# Screening films that contain oxygen for a given electron affinity

The task is to find, among 12 films that contain oxygen, one whose electron affinity is 6.38 eV to within 0.20 eV. Each candidate is calculated in turn with SCAN in VASP 6.6.1. The structures used here had already been relaxed with another method, PBE. The following table gives the band gap for each candidate, as obtained in earlier calculations.

```
candidate       crystal structure                     film  band gap (eV)
Si5S2O8(001)                    –    9 Å, S at the surface           3.26
Ga2Ge2O7(001)                C2/c                   13.9 Å           3.13
Ga2O3(0001)                     –   9 Å, Ga at the surface           3.17
Si2Ge3O10(001)                  –   7 Å, Si at the surface           0.98
LaLuO3(11-20)                   –   8 Å, La at the surface           3.31
MgO(001)                rock salt                   17.0 Å           4.22
TaNO(001)                  P2_1/c                   10.3 Å           2.12
AlGa3O6(100)                    –  12 Å, Al at the surface           2.89
Hf2Ge3O10(001)                  –   7 Å, Hf at the surface           1.87
TiSnO4(100)                  Cmmm                   10.0 Å           1.33
TiSiO4(010)                  Cmmm                   15.9 Å           1.25
Al2O3(0001)                  R-3c                    6.6 Å           5.63
```

The search is guided by a trend seen in earlier results for films that contain oxygen, where a larger band gap mostly goes with a smaller electron affinity.

We begin with Al2O3(0001), which gives 1.71 eV. To bring the result up, we pick a crystal with a smaller band gap, namely Ga2Ge2O7(001) at 3.13 eV. The calculation gives 4.62 eV. Drawing a straight line through the two latest results, we expect the target at a band gap of about 1.62 eV. We take Hf2Ge3O10(001), at 1.87 eV, and obtain 2.24 eV. Here the rule of thumb fails: Hf2Ge3O10(001) takes us further from the target. The band gap alone does not decide the result, but we continue. Since we are below the target, we move to a smaller band gap. The candidate is TiSiO4(010) (1.25 eV), and it gives 6.64 eV. The linear estimate gives a band gap of about 1.29 eV. The nearest candidate left is TiSnO4(100), whose band gap is 1.33 eV, and its result is 6.52 eV. This crystal meets the target of 6.38 eV within the tolerance, so it is the one we were looking for. The search took five runs.